**Target substitution energy: candidates from sulfur-doped crystals that contain nitrogen**

Runs with r2SCAN in VASP 6.6.1 are made on 14 sulfur-doped crystals that contain nitrogen, one candidate at a time, to find one with a substitution energy of 2.69 eV to within 0.20 eV. The table below gives the distance to the site's neighbours of every candidate, taken from earlier calculations.

| candidate | crystal structure | defect | mean distance to neighbours (Å) |
|---|---|---|---|
| BN | wurtzite | S-doped, cell of 36 atoms | 1.80 |
| ScAl5N6 | C2/m | S-doped, cell of 36 atoms | 2.28 |
| YScInN3 | Cm | S-doped, cell of 24 atoms | 2.54 |
| MgSnN2 | R3m | S-doped, cell of 28 atoms | 2.42 |
| Hf2TiCN2 | P3m1 | S-doped, cell of 24 atoms | 2.41 |
| Ga2PN | P3m1 | S-doped, cell of 32 atoms | 2.41 |
| Hf2Ti2CN3 | P4/mmm | S-doped, cell of 32 atoms | 2.42 |
| Ti2CN | R-3m | S-doped, cell of 28 atoms | 2.33 |
| YSc2N3 | P2/m | S-doped, cell of 24 atoms | 2.50 |
| Ti8CN3 | P-4m2 | S-doped, cell of 24 atoms | 2.26 |
| AlGa3P2N2 | Cm | S-doped, cell of 32 atoms | 2.39 |
| TiTaCN | R3m | S-doped, cell of 28 atoms | 2.41 |
| Sc5AlN6 | P2/m | S-doped, cell of 24 atoms | 2.40 |
| YScAl4N6 | Cm | S-doped, cell of 36 atoms | 2.32 |

For sulfur-doped crystals that contain nitrogen, earlier data show a lower substitution energy mostly accompanying a larger distance to the site's neighbours. That trend informs which candidate comes next. A first run on S-doped Sc5AlN6 returns a substitution energy of 1.89 eV. As the result is below the target, the next candidate should have a smaller distance to the site's neighbours. S-doped Ti2CN, at 2.33 Å, comes out at 2.42 eV. Linear estimate from the last two results: a distance to the site's neighbours of about 2.29 Å. The closest remaining candidate is S-doped ScAl5N6, at 2.28 Å, which gives 5.36 eV. A straight line through the last two results puts the target at a distance to the site's neighbours of about 2.33 Å. Of those left, S-doped YScAl4N6 (2.32 Å) is nearest, and it gives 2.66 eV. This crystal is the one sought, and the search ends.